To find the biaxial strain in the (10-10) plane at which In2PN (P3m1) had a mean nearest-neighbour distance of 2.2673 Å, within 0.0007 Å, a series of PBEsol calculations was run in VASP. Runs were possible at -0.8, 0, +0.8 and +1.6 % and at no intermediate or further settings.

The search began at 0 %, which gave 2.2661 Å. At this stage the result was too low. It is known that stretching a crystal usually moves its atoms apart, so the search moved to +0.8 %. There the value was 2.2695 Å. Although the target of 2.2673 Å fell between the results for the neighbouring settings 0 % and +0.8 %, both missed it by more than the tolerance. The best of them was 0 %, which gave 2.2661 Å. A linear estimate put the target at about +0.28 %.